## The biaxial strain in the (001) plane at which SiSn3C4 (P-43m) attains a prescribed refractive index

The question considered here is which biaxial strain in the (001) plane brings the refractive index of SiSn3C4 (P-43m) to 3.11, to within 0.01. It is answered by calculations in the unnamed plane-wave code with PBE. Runs were possible at -2.4, -1.2, 0, +1.2 and +2.4 % only, and the discussion below is confined to these settings.

As a starting point, the calculation at 0 % gives 3.08. This value is below the target, and a single run does not reveal in which direction the setting should change. A second calculation is therefore made at -1.2 %, giving 3.06. The value moved away from the target, so the next calculation is made on the opposite side, at +1.2 %. It gives 3.11. With this result, the target of 3.11 is met within the tolerance, and the search concludes after three runs.